Using PET-MAD-S 1.6+D3(BJ) in UPET, we calculate the Debye temperature of 11 crystals that contain silver one at a time until one reaches 173 K, within 3 K. The table lists the mean atomic mass of each candidate, which we already know.

```
candidate,structure,mean atomic mass (u)
GaInAg2Se4,I-4,90
AgC2N3,Cmcm,29
NbAg3S4,P-43m,68
GaInAg2Te4,I-4,114
YAgS2,P3m1,65
NaAgSe,P4/nmm,70
CdAg2SnTe4,I-42m,120
VAgO3,Fd-3m,41
In2Ag2TeSe3,C2,101
GaInAg2S4,I-4,66
Cd2CuAg3Ge2Te8,C2,111
```

Among crystals that contain silver, a higher mean atomic mass mostly goes with a lower Debye temperature, according to earlier results. This guides our next pick.

We begin the search with In2Ag2TeSe3 and obtain 152 K. That is too low, so we turn to a crystal with a lower mean atomic mass: GaInAg2Se4, with 90 u. It gives 172 K. So this is the crystal we want. The search takes two runs in total.